The target is a volume per atom of 25.3 Å³ for Zn3SnTe4 (P4/mmm), to within 0.1 Å³. The setting varied is pressure, and each run uses MACE-MPA-0 in MACE 0.3.16. Of all possible settings, only 0, 1, 2 and 4 GPa are covered by calculations.

The search begins at 4 GPa, with a result of 24.4 Å³.

At this point the value is too low. From physics, pressure lowers the volume per atom, so 1 GPa comes next, with a result of 25.8 Å³.

A straight line through the last two runs reaches the target at about 2.1 GPa. The nearest available setting is 2 GPa, which gives 25.3 Å³.

Here the result is close enough to 25.3 Å³ to fall within the tolerance, which ends the search.